### Screening of crystals that contain molybdenum for a specified formation energy

Using PBE+D3(BJ) in GPAW, we calculated the formation energy for one candidate at a time in order to find which of 13 crystals that contain molybdenum reaches −1.003 eV/atom within 0.040 eV/atom.

The candidates and their known mean atomic masses are listed in the table below.

```
candidate          mean atomic mass (u)
NbMo2S6 (Cm)                         53
ReWMo2S8 (P-6m2)                     68
Re2Mo2Se7S (P3m1)                    96
VMoS4 (Pmma)                         46
ReMoTe4 (P-6m2)                     132
ReMoTe4 (Cm)                        132
VMoSe4 (P-6m2)                       77
Mo2SeS3 (Pmm2)                       61
VMo2SnS8 (P-6m2)                     52
NbMoSe4 (Cm)                         84
ReMoTe3S (P3m1)                     116
Mo2Sn2Se7S (P3m1)                    85
VMo2Se3S3 (P3m1)                     64
```

Earlier data for crystals that contain molybdenum suggest that the mean atomic mass and the formation energy vary together: where the mean atomic mass is higher, the formation energy is mostly higher as well. The choice of candidates followed this pattern.

1. The initial candidate was Mo2Sn2Se7S, whose formation energy came out at −0.315 eV/atom.
2. Since the value was too high, VMoS4 was calculated next, its mean atomic mass of 46 u being lower. The result was −0.990 eV/atom.

This crystal thus satisfies the target of −1.003 eV/atom and concludes the search.